Among 11 tin-doped crystals that contain selenium, we look for a substitution energy of -0.50 eV, to within 0.10 eV, running rev-vdW-DF2 in VASP for one candidate after another. Each candidate's change in volume per atom, known from earlier calculations, is shown in the table.

| candidate | crystal structure | defect | change in volume (%) |
|---|---|---|---|
| GaSe | P-6m2 | Sn-doped, cell of 32 atoms | 1.6 |
| ZrTiTeSe3 | Pm | Sn-doped, cell of 24 atoms | 3.0 |
| Sb4Te3Se3 | P-1 | Sn-doped, cell of 30 atoms | -0.3 |
| TiSe2 | CdI2 type | Sn-doped, cell of 27 atoms | 3.2 |
| VSbSe4 | P-6m2 | Sn-doped, +2% biaxial strain in the (0001) plane, cell of 24 atoms | 0.6 |
| Bi4As2Se3 | P-3m1 | Sn-doped, cell of 36 atoms | 0.2 |
| Ge2SeS | Pmn2_1 | Sn-doped, cell of 32 atoms | 1.2 |
| WMoTe2SeS | Cm | Sn-doped, cell of 24 atoms | 2.3 |
| GeBi4Se7 | P-3m1 | Sn-doped, cell of 36 atoms | -0.8 |
| GeSb2Te2Se2 | R3m | Sn-doped, cell of 28 atoms | -0.5 |
| Mg2Al2Se5 | P-3m1 | Sn-doped, cell of 36 atoms | 2.1 |

Earlier results for tin-doped crystals that contain selenium show that those with a larger change in volume per atom mostly have a higher substitution energy. This guides the choice. A first calculation, for Sn-doped Mg2Al2Se5, returns 2.04 eV. Above target, so the search moves to a smaller change in volume per atom: Sn-doped Sb4Te3Se3 at -0.3 % gives -0.23 eV. Drawing a straight line through the last two points suggests a change in volume per atom of roughly -0.6 %, so Sn-doped GeSb2Te2Se2 (-0.5 %) is next. It gives -0.46 eV. This is the crystal that was looked for. It meets -0.50 eV, and the search needed three runs.